## Search of crystals that contain silicon for a specified value of density

This section describes a search among 12 crystals that contain silicon for one whose density equals 9.9 g/cm³, within 0.3 g/cm³. Each candidate is calculated individually with r2SCAN in GPAW. The following table lists the candidates and their known mean atomic mass.

```
candidate,structure,mean atomic mass (u)
Si3Ge2Sn3,P1,73.21
SnGeSiC,P3m1,57.86
CoSi,P2_13,43.51
Si2Pb,P3m1,87.79
MgSiP2,P3m1,28.58
CdPtSi,half-Heusler,111.86
SiGeSn2O8,I-4,38.84
WSi2,I4/mmm,80.00
TiTaSi2Ge2,F222,71.71
VCoSi,Pnma,45.99
HfSi2GeO8,P3m1,36.27
NbSi3C4,P3m1,28.15
```

For crystals that contain silicon, previous results indicate that the density is mostly higher where the mean atomic mass is higher. The next candidate is chosen on this basis.

The search begins with SiGeSn2O8. Its density is calculated to be 6.4 g/cm³.

Since the result falls short of the target, the next candidate should have a higher mean atomic mass. Si3Ge2Sn3, at 73.21 u, is selected and yields 5.1 g/cm³.

The result for Si3Ge2Sn3 moved away from the target, contrary to the rule of thumb, which shows that the mean atomic mass is not the only factor. The search continues. Since the result falls short of the target, the next candidate should have a higher mean atomic mass. CdPtSi, at 111.86 u, is selected and yields 9.9 g/cm³.

This is the crystal that was sought, and the search concludes here.